The question is which of 10 crystals of space group F-43m that contain iridium has a bulk modulus of 101 GPa, to within 5 GPa. The bulk modulus is calculated for one candidate at a time with UPET at the PET-OMAD-S level. From earlier work, the formation energy is available for each of the candidates, and is collected in the following table.

| candidate | formation energy (eV/atom) |
|---|---|
| CaZrIr4 | −0.536 |
| HfTlIrRu | −0.262 |
| TiAlCuIr | −0.656 |
| TiAlAgIr | −0.517 |
| HfAlIrRu | −0.926 |
| HfInIrRu | −0.578 |
| Li2CdIr | −0.035 |
| Li2GaIr | −0.390 |
| TiAlIrRu | −0.961 |
| Li2ZnIr | −0.151 |

Among crystals of space group F-43m that contain iridium, a higher formation energy has generally gone together with a lower bulk modulus in earlier results. The search makes use of this.

For HfInIrRu, the first crystal calculated, the bulk modulus is 204 GPa.

This is too high, so a crystal with a higher formation energy is taken next: Li2CdIr, whose formation energy is −0.035 eV/atom. It gives 87 GPa.

Joining the last two results by a straight line suggests a formation energy near −0.100 eV/atom. Among those left, Li2ZnIr (−0.151 eV/atom) is the nearest and gives 97 GPa.

This is the crystal that was sought, and the search ends after three runs.